An elastic constant C33 of 142.81 GPa, within 6.00 GPa, is to be found among 10 crystals that contain oxygen. Calculations with r2SCAN in the unnamed code are carried out for one candidate at a time. The table below lists the volume per atom of the candidates, as obtained in earlier calculations.

```
candidate,structure,volume per atom (Å³)
Sc2CuO4,I4/mmm,10.6
CdSbO3,R3,13.5
CdBiO3,R3,14.4
CdO,wurtzite,16.2
Cd2BiSbO6,R3,13.7
Y2CuO4,I4/mmm,12.3
BaSrTi2O6,R3m,12.5
SrTiO3,R3m,12.0
BaTiO3,R3m,13.0
ZnO,wurtzite,11.8
```

In earlier results for crystals that contain oxygen, the elastic constant C33 mostly falls as the volume per atom rises, a larger volume per atom going with a lower elastic constant C33. This trend guides the selection. The calculation is first performed for BaSrTi2O6, yielding an elastic constant C33 of 255.17 GPa. To lower the result, a crystal with a larger volume per atom is required, and CdBiO3, with 14.4 Å³, is selected. It gives 128.72 GPa. A straight line through the last two results places the target at a volume per atom of about 14.2 Å³. Of the candidates left, Cd2BiSbO6 comes nearest, with 13.7 Å³, and it gives 142.49 GPa. Since this value lies within the tolerance, the crystal is identified as the one that was sought, three runs having been made in all.